This search looked among 9 crystals of space group Pn-3m for one with a minimum direct gap of 3.19 eV, within 0.09 eV, calculating one candidate after another with PBEsol in Quantum ESPRESSO. For each candidate the mean nearest-neighbour distance was known from earlier calculations, as listed in the following table.

<table>
<tr><th>candidate</th><th>mean nearest-neighbour distance (Å)</th></tr>
<tr><td>Na3LiO2</td><td>2.33</td></tr>
<tr><td>Li2O</td><td>1.79</td></tr>
<tr><td>Cu2Se</td><td>2.22</td></tr>
<tr><td>Rb3LiO2</td><td>2.78</td></tr>
<tr><td>Mg3P2</td><td>2.59</td></tr>
<tr><td>Mg3Sb2</td><td>2.86</td></tr>
<tr><td>Mg3As2</td><td>2.67</td></tr>
<tr><td>Li2S</td><td>2.25</td></tr>
<tr><td>Ag2S</td><td>2.31</td></tr>
</table>

Earlier results for crystals of space group Pn-3m showed that those with a larger mean nearest-neighbour distance mostly had a smaller minimum direct gap. This guided the choice of candidates.

The search began with Na3LiO2, which gave 2.39 eV. Since the value fell short of the target, Cu2Se, with its smaller mean nearest-neighbour distance of 2.22 Å, was taken next, giving 1.67 eV. Against the rule of thumb, Cu2Se took the result further from the target. The mean nearest-neighbour distance was clearly not the only factor, and the search continued. Being too low, the result pointed to a smaller mean nearest-neighbour distance. Li2O (1.79 Å) was calculated next and gave 3.18 eV. The crystal sought had been found, after three runs.